### Searching crystals that contain silicon for a chosen band gap

The question was which of 9 crystals that contain silicon reaches a band gap of 1.57 eV within 0.10 eV, and we answered it by calculating one candidate at a time with r2SCAN in GPAW 26.7.0. We took structures that had already been relaxed with PBEsol. For each candidate the mean atomic mass was known beforehand, as the table shows.

| candidate | mean atomic mass (u) |
|---|---|
| MgSiP2 (I-42d) | 28.58 |
| Ti3VSi4 (Pm) | 38.36 |
| SiGe5 (I-4m2) | 65.21 |
| Ta2Si (CdI2 type) | 129.99 |
| TaSiC2 (R3m) | 58.26 |
| LuScSi2O7 (C2) | 35.28 |
| Ni2Pd2PtRuSi3 (Amm2) | 78.96 |
| Si5Sn3 (P-43m) | 62.07 |
| HfSiO4 (Cmmm) | 45.10 |

Among crystals that contain silicon, a higher mean atomic mass has mostly gone with a smaller band gap in earlier results, and this guides which candidate to try. The search began with Ta2Si, with a result of 0.00 eV. As this falls short of the target, we moved to Ni2Pd2PtRuSi3, a crystal with a lower mean atomic mass (78.96 u), which gives 0.00 eV. The value is below the target, and the next candidate therefore has a lower mean atomic mass. For TaSiC2, with 58.26 u, the result is 0.00 eV. The result is under the target, so the next choice was MgSiP2, with its lower mean atomic mass of 28.58 u. It gives 1.55 eV. The result falls within the tolerance, so this is the crystal the search was looking for.